Sought is a crystal among 17 crystals of space group P-6m2 that contain nickel whose maximum zone-centre phonon frequency without LO shift is 262.8 cm⁻¹ (within 4.0 cm⁻¹). Candidates are calculated one after the other with EAM, using LAMMPS 22 Jul 2025.

From earlier calculations, the following values of bulk modulus are available for the candidates:

| candidate | bulk modulus (GPa) |
|---|---|
| CoNi2Pd | 152.5 |
| Fe9Ni | 110.5 |
| FeCo2Ni | 165.8 |
| NiAg9 | 107.9 |
| Co2NiCu | 157.6 |
| CoNiPd | 154.2 |
| Ni2Pd | 137.4 |
| Fe2CoNi | 148.0 |
| Co6NiPt | 196.5 |
| NiAg3 | 109.6 |
| Ni3Pd | 140.9 |
| CoNiPd2 | 163.6 |
| CoNi4Pd5 | 156.7 |
| Co6NiAg | 164.4 |
| Co2NiPd | 172.8 |
| Ni5Pd | 149.8 |
| FeNi9 | 151.8 |

Previous calculations on crystals of space group P-6m2 that contain nickel mostly show a higher maximum zone-centre phonon frequency without LO shift for those with a higher bulk modulus. The search was guided accordingly.

First, CoNi2Pd is tried, giving 293.0 cm⁻¹. With the result above the target, Ni2Pd is calculated next, as its bulk modulus of 137.4 GPa is lower. This yields 282.4 cm⁻¹. Following a straight line through the last two results, a bulk modulus of about 109.5 GPa should fit. NiAg3, with 109.6 GPa, is the nearest remaining and gives 213.6 cm⁻¹. Too low a value is found, so the search moves to a higher bulk modulus. For Fe9Ni, with 110.5 GPa, 262.9 cm⁻¹ is obtained. This crystal is therefore the one that was sought, and the search ends after four runs.